**Search over pressure for a target lattice parameter c of KNbO3 (R3m)**

This section finds the pressure giving KNbO3 (R3m) a lattice parameter c of 6.88 Å, within 0.01 Å, using PBEsol calculations in Quantum ESPRESSO. Calculations are available only at 0, 2, 4 and 6 GPa.

A first calculation at 0 GPa gives 6.94 Å. The current value is too high. Since pressure usually shortens the lattice parameters, the next setting is 2 GPa, which gives 6.91 Å. The last two runs, joined by a straight line, give an estimate of 4.0 GPa. At 4 GPa, the nearest setting available, the result is 6.88 Å. This value meets the target within the tolerance, and the search is finished after three runs.